The task is to find a biaxial strain in the (10-10) plane for BaGe3SnO9 (P-6c2). At that biaxial strain in the (10-10) plane, the minimum direct gap should be 2.81 eV, within 0.02 eV. Calculations with PBE+D3 in CP2K 2026.2 answer this. The structures came from an earlier relaxation. That relaxation used PBEsol. The settings at which a calculation may be performed are restricted to 0, +1.2, +2.4 and +3.6 %.

A first calculation at +1.2 % gives 2.91 eV.

This is too high. One run does not show which way to go. So the second run is at +2.4 %. It gives 2.80 eV. The target is 2.81 eV, and this is within the tolerance. We stop here.